Which biaxial strain in the (100) plane gives Si2SnO6 (C2) a density of 3.773 g/cm³, to a tolerance of 0.010 g/cm³? Runs with revPBE+D3(BJ) in CP2K settle the question. Calculations are available at the following settings only: -2.4, -1.2, 0, +1.2 and +2.4 %.

Starting at 0 %, one obtains 3.723 g/cm³.

Given that stretching a crystal usually lowers its density, a value that is too low points towards -2.4 %. The run at that setting gives 3.819 g/cm³.

A straight line through the last two runs reaches the target at about -1.3 %. The nearest available setting, -1.2 %, gives 3.769 g/cm³.

That result lies within the tolerance, and the search is complete.

For reference, the runs are set out below in the order in which they were made.

| strain (%) | density (g/cm³) |
|---|---|
| 0 | 3.723 |
| -2.4 | 3.819 |
| -1.2 | 3.769 |